The question was which of 11 crystals of three elements has a density of 5.6 g/cm³, within 0.1 g/cm³. We calculated the density for one candidate at a time with PBEsol in VASP. The mean atomic mass was already known for every candidate and is listed below.

| candidate | structure | mean atomic mass (u) |
|---|---|---|
| BeAlCo2 | Heusler | 38.5 |
| ZrTiO4 | R-3m | 33.8 |
| TiNb5N6 | P-6m2 | 49.7 |
| In2AsN | Pmc2_1 | 79.6 |
| SrAl2In2 | Imm2 | 74.2 |
| Zr3Cu4Pd | Im-3m | 79.3 |
| GaHgSe2 | R-3m | 107.1 |
| PdPt2Te6 | R-3 | 140.2 |
| CoSO4 | Cmcm | 25.8 |
| In5SbAs4 | I-4m2 | 99.6 |
| ZrMoN2 | Pmm2 | 53.8 |

The choice followed earlier results for crystals of three elements, in which a higher mean atomic mass was mostly accompanied by a higher density. The search began with GaHgSe2. Its density was 8.4 g/cm³. The value was above the target. We moved to a lower mean atomic mass and took ZrMoN2 (53.8 u), which gave 8.2 g/cm³. Since the result was too high, we chose CoSO4, with a lower mean atomic mass (25.8 u). Its result was 3.9 g/cm³. A linear estimate gave about 36.9 u for the mean atomic mass. The closest candidate left was BeAlCo2, with 38.5 u, and it came out at 6.4 g/cm³. Following a straight line through the last two points, we aimed for a mean atomic mass of about 34.4 u. The nearest remaining crystal, ZrTiO4 at 33.8 u, gave 5.6 g/cm³. That matched the target of 5.6 g/cm³, and no further crystals were checked.